Search among crystals that contain sulfur for a target effective hole mass

Among 8 crystals that contain sulfur, a crystal with an effective hole mass of 0.430 mₑ, to within 0.010 mₑ, was sought. Candidates were calculated one after another with SOGGA, using VASP.

Values of the minimum direct gap for each candidate were available from earlier calculations and are listed in the following table.

| candidate | structure | minimum direct gap (eV) |
|---|---|---|
| Zn3CdSeS3 | R3m | 1.469 |
| MgZn2SeS2 | I-4m2 | 1.953 |
| Ba2Ca2BiAsS | I4mm | 0.328 |
| Zn3HgSeS3 | R3m | 1.020 |
| Zn3BeSeS3 | R3m | 2.354 |
| In4SeC2S | I-4 | 0.510 |
| Al4SeC2S | I-4 | 1.253 |
| Zn2BeSeS2 | I-4m2 | 2.354 |

For crystals that contain sulfur, previous results indicated that the minimum direct gap and the effective hole mass mostly rose together, those with a larger minimum direct gap having a larger effective hole mass. This informed the selection.

1. The search began with Ba2Ca2BiAsS, which gave an effective hole mass of 0.179 mₑ.
2. Being too low, the result led to the choice of MgZn2SeS2, a crystal with a larger minimum direct gap of 1.953 eV, which yielded 0.407 mₑ.
3. As the value fell short of the target, the next candidate was Zn3BeSeS3, whose minimum direct gap was larger at 2.354 eV. The result was 0.436 mₑ.

The crystal that met the target was Zn3BeSeS3, with 0.436 mₑ, found after three runs.